Finding the pressure at which HfTiPb2O6 (P4mm) reaches a target band gap

Calculations with revTPSS in VASP are used to find the pressure at which the band gap of HfTiPb2O6 (P4mm) equals 1.76 eV to within 0.01 eV. The crystal structures had been relaxed beforehand with PBE. Only the settings 0, 5, 10, 15 and 20 GPa were available for the runs.

The first run, at 0 GPa, gives 1.78 eV. A value that is too high at an end of the range leaves just one direction to go. So the search moves to 10 GPa. This run gives 1.73 eV. From a straight line through the last two points, about 4.0 GPa should reach the target. Running at the nearest setting, 5 GPa, gives 1.75 eV. With this value inside the tolerance, the search is complete after three runs.

Gathered here, in order of execution, are all the runs discussed in the preceding paragraphs.

<table>
<tr><th>pressure (GPa)</th><th>band gap (eV)</th></tr>
<tr><td>0</td><td>1.78</td></tr>
<tr><td>10</td><td>1.73</td></tr>
<tr><td>5</td><td>1.75</td></tr>
</table>